Among 12 crystals of space group C2/m, a crystal with a shear modulus of 25.7 GPa is sought, within a tolerance of 5.0 GPa. Each candidate is calculated in turn, with SevenNet-0 in SevenNet. From previous calculations, the following values of the mean nearest-neighbour distance are known for the candidates.

| candidate | mean nearest-neighbour distance (Å) |
|---|---|
| Zn4SiSnO8 | 1.9242 |
| Sn4Te2SeS | 3.0203 |
| ZrHfSi4 | 2.5698 |
| Pd3Sb4 | 2.7485 |
| Mg2Sb2O7 | 1.9370 |
| Ti6AlN7 | 2.0792 |
| SiGeSn2O8 | 1.8835 |
| Y4NbBi2SbSe14 | 2.7681 |
| Ba3In2Sb4 | 3.1701 |
| Sn2Te2SeS | 2.7511 |
| SnPb2O6 | 2.1241 |
| WMo2N3 | 2.1663 |

In earlier work on crystals of space group C2/m, crystals with a larger mean nearest-neighbour distance have mostly shown a lower shear modulus. The next candidate is chosen with this in mind.

1. Starting with Sn2Te2SeS, the result was 8.0 GPa.
2. Too low. Following the rule of thumb, ZrHfSi4 was chosen next for its smaller mean nearest-neighbour distance of 2.5698 Å, and it gave 60.2 GPa.
3. Drawing a straight line through the previous two results pointed to a mean nearest-neighbour distance of about 2.6896 Å. Among those left, Pd3Sb4 (2.7485 Å) was closest. Its result was 11.5 GPa.

After three runs, no crystal meeting the condition has been found. The results and the search rule together place the mean nearest-neighbour distance of the wanted crystal between 2.5698 Å and 2.7485 Å, a range that no remaining candidate occupies. Nearest to the target of 25.7 GPa was Pd3Sb4, with 11.5 GPa.